# Search among crystals that contain magnesium for a specified band gap

Which of 10 crystals that contain magnesium has a band gap of 3.834 eV within 0.100 eV? To answer this, candidates were calculated one after another using WC as implemented in Quantum ESPRESSO. The structures employed here were taken from earlier relaxations performed with PBE.

The following table gives the known mean atomic mass for every candidate.

| candidate | structure | mean atomic mass (u) |
|---|---|---|
| MgMnS2 | Cm | 36 |
| Mg2HgSn2S5 | I4/mmm | 65 |
| Y2MgGe2 | P4/mbm | 69 |
| MgIrPb2O6 | Fm-3m | 73 |
| MgTi2GeO6 | R3 | 29 |
| MgZn2Cd2O5 | R3m | 46 |
| MgSiN2 | Pna2_1 | 20 |
| MgAuP | P-62m | 84 |
| MgTi2O5 | Cmcm | 25 |
| MgHgO2 | P3m1 | 64 |

For crystals that contain magnesium, earlier calculations indicate that the band gap is mostly smaller where the mean atomic mass is higher. This relation informed the order in which candidates were examined.

The first candidate is MgAuP, for which the band gap comes out at 0.000 eV. The result is under the target, so we moved to MgTi2O5, a crystal with a lower mean atomic mass (25 u). Its value is 2.779 eV. This is too low, so a crystal with a lower mean atomic mass was chosen next: MgSiN2, with a mean atomic mass of 20 u. It gives 3.892 eV. This is the crystal sought, identified after three runs.